### Screening crystals of space group R3 for a wanted electronic permittivity

We are looking for a crystal among 8 crystals of space group R3 with an electronic permittivity of 8.439, give or take 0.200. Each candidate is calculated in turn with PBEsol in VASP. From previous calculations, we already know the band gap of every candidate. They are listed below.

```
candidate  band gap (eV)
Ti2ZnCdO6          3.068
MgZnSi2O6          4.537
Li2TaBiO6          1.606
MgCdGe2O6          2.475
Sc2AlGaS6          1.460
Al3InO6            3.678
CsHgAs3O6          1.509
ScAl2InS6          1.894
```

Among crystals of space group R3, a larger band gap has mostly gone together with a lower electronic permittivity in earlier results, which helps guide the choice here. Starting with Sc2AlGaS6, we get 9.148. The result is above the target, so we move to a larger band gap and try ScAl2InS6, at 1.894 eV. It gives 8.383. This crystal meets the target of 8.439 within the tolerance, and the search ends.